Among 12 films that contain cadmium, we look for one with an ionisation energy of 5.905 eV, within 0.040 eV. We calculate candidates one by one with LDA in Quantum ESPRESSO. The calculations start from crystal structures that PBE has already relaxed.

Earlier calculations give the band gap of each candidate:

```
candidate           crystal structure                     film  band gap (eV)
CdSiN2(11-20)                     R3m                    9.5 Å           0.35
Cd2SeS(11-20)                     R3m                    6.4 Å           1.42
CdS(11-20)                          –    8 Å, S at the surface           1.64
MgZn3Cd2O6(10-10)                   –  10 Å, Cd at the surface           1.06
MgZn3CdHgO6(10-10)                  –  10 Å, Hg at the surface           1.18
CdSe(110)                           –  13 Å, Se at the surface           0.91
CdPbTe2(10-10)                   R-3m                    7.8 Å           0.71
Cd2AsCl(11-20)                   P3m1                    9.0 Å           0.66
Zn3CdO4(10-10)                      –  11 Å, Cd at the surface           0.33
Zn4CdTe2S3(11-20)                 R3m                    8.3 Å           1.54
MgCd2O3(10-10)                  P-3m1                    5.6 Å           0.66
Cd2TeS(11-20)                       –   8 Å, Te at the surface           1.64
```

Among films that contain cadmium, a larger band gap mostly goes with a higher ionisation energy, according to earlier results. This guides our next pick. First we calculate CdS(11-20), which gives an ionisation energy of 6.338 eV. That is too high, so we turn to a crystal with a smaller band gap: MgZn3CdHgO6(10-10), with 1.18 eV. It gives 6.429 eV. The value for MgZn3CdHgO6(10-10) departs from the target, against expectation. We keep in mind that the band gap is only a guide, and go on. We need a lower value, so we choose Cd2AsCl(11-20), with a smaller band gap of 0.66 eV. Its result is 5.399 eV. A linear estimate from the last two results points to a band gap of about 0.92 eV. We take CdSe(110), at 0.91 eV the closest remaining candidate, and obtain 5.902 eV. That value matches the target, 5.905 eV, and the search ends after four runs.